Among 13 point defects in crystals that contain arsenic, which reaches a change in volume per atom of 1.577 % to within 0.100 %? Calculations with VASP at the PBE level, one crystal at a time, decide it.

The table lists the distance to the site's neighbours of each candidate, taken from earlier calculations.

```
candidate	crystal structure	defect	mean distance to neighbours (Å)
Ga4In2As5P	Pm	Ge-doped, cell of 24 atoms	2.51
Ga3SbAs2	P3m1	S-doped, cell of 36 atoms	2.52
GaInAsP	Pmm2	Pb-doped, −1% biaxial strain in the (001) plane, cell of 32 atoms	2.73
Al7As4P3	C2	Mg-doped, cell of 28 atoms	2.56
AlIn4As3P2	R3m	8.33% Cd	2.60
Al3Ga3As4P2	Cm	16.7% Hg	2.63
Al2InAsP2	P3m1	11.1% Cd	2.57
Ga2In2SbAs3	Amm2	25% Pb	2.82
Cu4SbAs	P4mm	Ge-doped, cell of 24 atoms	2.67
GaIn3As4	R3m	Pb-doped, cell of 32 atoms	2.81
GaIn5As6	Pm	8.33% Se	2.77
Ga2InSb2As	P3m1	Se-doped, cell of 24 atoms	2.74
GaIn5As4P2	Cm	Al-doped, cell of 24 atoms	2.47
```

Earlier results for point defects in crystals that contain arsenic show that those with a larger distance to the site's neighbours mostly have a larger change in volume per atom, which guides the choice.

For Pb-doped GaInAsP, the first candidate, the result is 1.190 %. Since the value is too low, we pick GaIn5As6 with 8.33% Se with its larger distance to the site's neighbours (2.77 Å) and obtain 1.357 %. By a straight line through the last two results, the target lies at a distance to the site's neighbours of about 2.82 Å. The closest remaining crystal, Ga2In2SbAs3 with 25% Pb (2.82 Å), gives 2.797 %. A straight line through the last two results puts the target at a distance to the site's neighbours of about 2.78 Å. Closest among those left is Pb-doped GaIn3As4 (2.81 Å), which gives 2.573 %. No untried candidate has a distance to the site's neighbours between 2.77 Å and 2.81 Å, the range indicated by the results and the search rule. The search therefore ends after four runs without a match, with GaIn5As6 with 8.33% Se closest at 1.357 %.